The question for this entry: at which share of N replaced by O does the lattice parameter c of Zr2Hf3N5 (C2/m) reach 7.894 Å, within 0.001 Å? We answer it with PET-OMat-S calculations in UPET. The setup allows runs at 0, 6.67, 10 and 20 % and at nothing in between.

We start at 6.67 % and get 7.890 Å. We are below the target and do not yet know which way to move. So the next run is at 10 %, which gives 7.884 Å. The value moved away from the target, so we switch sides and run at 0 %. The result is 7.894 Å. That is within the tolerance, so the search ends here.